The question here is which biaxial strain in the (001) plane brings the density of VWMo2Te8 (Pm) to 8.45 g/cm³, within 0.01 g/cm³. We answer it with PBE+D3(BJ) calculations in VASP 6.6.1. The choice is limited to the settings that can actually be calculated, namely -1, -0.5, 0, +0.5 and +1 %.

At 0 %, the first calculation comes out at 8.40 g/cm³. Physics gives a clear hint here, since stretching a crystal usually lowers its density. As the value so far is too low, the next step is −1 %, which yields 8.49 g/cm³. Drawing a straight line through the last two results puts the target near −0.56 %. We take −0.5 %, the closest setting on offer, and get 8.45 g/cm³. This meets the target of 8.45 g/cm³ within the tolerance, so no further runs are needed. In all, the search took three runs.